This record follows a search for the pressure that brings the maximum atomic spin moment of MnTe (NiAs type) to 2.85 μB, within 0.04 μB. All runs used PBEsol in GPAW. Calculations are available only at the following settings: 0, 2, 4 and 6 GPa.

Starting at 0 GPa, we obtain 3.57 μB. With the first run at the edge of the range and its value too high, there is just one direction left. We continue with 2 GPa and obtain 3.35 μB. Drawing a straight line through the last two results, we expect the target at about 6.5 GPa. The run at 6 GPa, the nearest setting we can use, gives 2.84 μB. Since this is within the tolerance, the search is complete.

All runs mentioned above appear in the table below, listed in the order in which they were made.

| pressure (GPa) | max. spin moment of an atom (μB) |
|---|---|
| 0 | 3.57 |
| 2 | 3.35 |
| 6 | 2.84 |